The task is to find the biaxial strain in the (001) plane at which the band gap of SiGe2CN4O2 (P1) reaches 4.27 eV, within 0.02 eV, using r2SCAN calculations in VASP. All calculations start from structures previously relaxed with PBEsol. The available settings were limited to -3, -2, -1 and 0 %.

At 0 %, the first run yields 4.21 eV. A value below the target came from the very first run, which used an extreme setting. Only the settings on the opposite side are left, and -1 % is tried next, giving 4.31 eV. The search ends without a match. Settings -1 % and 0 % are neighbours and their results bracket 4.27 eV, yet both fall outside the tolerance. Of the two, -1 % comes closest at 4.31 eV. Linear interpolation puts the target at about -0.6 %.